### A search over crystals that contain cadmium for a set mean nearest-neighbour distance

Exercise: which of 13 crystals that contain cadmium has a mean nearest-neighbour distance of 1.72 Å, within 0.04 Å? The mean nearest-neighbour distance is calculated with r2SCAN in VASP 6.6.1, one candidate at a time. We start from the mean atomic mass, which is known for all candidates:

| candidate | structure | mean atomic mass (u) |
|---|---|---|
| Zn2CdHg3S6 | P3m1 | 86.44 |
| Zn3Cd3Te4SeS | P1 | 96.23 |
| CaZn2CdO4 | P3m1 | 43.41 |
| Sc3ZnGaCdO8 | R3m | 36.46 |
| Cs2Cd2Br3Cl3 | R-3m | 83.67 |
| Mg2In2CdSiO8 | Cm | 39.05 |
| Ca3Hf3Cd2C2 | P-4m2 | 90.45 |
| ZnCdSnPbAs4 | I-4 | 100.42 |
| HfCdO3 | C2/m | 67.78 |
| K4CdSb2 | R-3m | 73.19 |
| MgZn2CdSi2O8 | C2 | 32.26 |
| Mg2Cd3O5 | Imm2 | 46.58 |
| Cd4SnSe5 | R-3m | 96.32 |

What do earlier results tell us? For crystals that contain cadmium, the mean nearest-neighbour distance is mostly larger when the mean atomic mass is higher. We pick candidates with this in mind. We start with ZnCdSnPbAs4. The result is 2.55 Å. We are too high. A crystal with a lower mean atomic mass should help. Mg2Cd3O5 has 46.58 u and gives 2.05 Å. The result lies above the target. So we turn to MgZn2CdSi2O8, which has a lower mean atomic mass of 32.26 u. Its value is 1.74 Å. So this is the crystal we wanted. The search took three runs.